# Selecting one of the crystals that contain tantalum by its bulk modulus

One at a time, candidates from 11 crystals that contain tantalum are calculated with PET-MAD-S 1.6 in UPET, until one shows a bulk modulus of 164 GPa within 4 GPa. The candidates and their mean nearest-neighbour distance, as found in earlier calculations, are as follows.

| candidate | mean nearest-neighbour distance (Å) |
|---|---|
| ZrTaW2Si8 (C222) | 2.56 |
| Ti2Ta2VC5 (R-3m) | 2.17 |
| Ti4TaW3C4 (Cm) | 2.10 |
| TaSi2C3 (P3m1) | 1.92 |
| Ta2SiC (R-3m) | 2.31 |
| TaVP2 (Pmm2) | 2.45 |
| Ta2Al5Cu (P4/mmm) | 2.70 |
| Ta5NbN6 (Cm) | 2.08 |
| TaNbB2 (P-6m2) | 2.22 |
| TaRuN (P4/nmm) | 2.12 |
| Hf2TaNbC4 (Imma) | 2.26 |

In earlier results for crystals that contain tantalum, mean nearest-neighbour distance and bulk modulus have mostly moved in opposite directions, a larger mean nearest-neighbour distance going with a lower bulk modulus. This helps decide which candidate to try.

First, Ti4TaW3C4 is calculated. Its bulk modulus is 225 GPa. To bring the value down, a crystal with a larger mean nearest-neighbour distance is chosen: TaVP2, at 2.45 Å. It gives 173 GPa. A linear estimate places the target at a mean nearest-neighbour distance of about 2.51 Å. The nearest candidate still available is ZrTaW2Si8, with 2.56 Å, and its result is 167 GPa. With this result the target is met, and the search among the crystals is complete.